At which strain along [0001] under uniaxial stress does the Fermi velocity of PdSe (NiAs type) come to 4.289 ×10⁵ m/s, within 0.010 ×10⁵ m/s? Calculations with PBEsol in FLEUR answer this. The structures used here come from an earlier relaxation with r2SCAN. Runs are available only at the following settings: -1, 0, +1 and +2 %.

The first run, at 0 %, gives 4.458 ×10⁵ m/s.
The value is above the target, and a single run cannot tell the direction. A second run at +2 % gives 4.291 ×10⁵ m/s.
That is within the tolerance of the target, so the search ends after two runs in total.